Finding the pressure that gives In2Au (Fm-3m) a target shortest interatomic distance

We want the shortest interatomic distance of In2Au (Fm-3m) to come to 2.736 Å, give or take 0.007 Å, and we look for the pressure that does this. Each run is a PBEsol calculation in the unnamed plane-wave code. We can only run the calculation at the following settings: -2, -1, 0, 0.3, 0.7, 1.5, 3, 7.5 and 10 GPa.

Our first calculation is at 0 GPa. It gives 2.831 Å. At this point the value is too high. Recall that pressure usually brings the atoms closer together. Following this, we move to 3 GPa, which gives 2.794 Å.

Fitting a straight line through the last two results gives about 7.70 GPa. The next run is at 7.5 GPa, as close as we can get, and it gives 2.752 Å. A linear estimate from the last two runs puts the target near 9.21 GPa. We run at 10 GPa, the closest available setting, and get 2.733 Å. Since this lies within the tolerance, we stop here.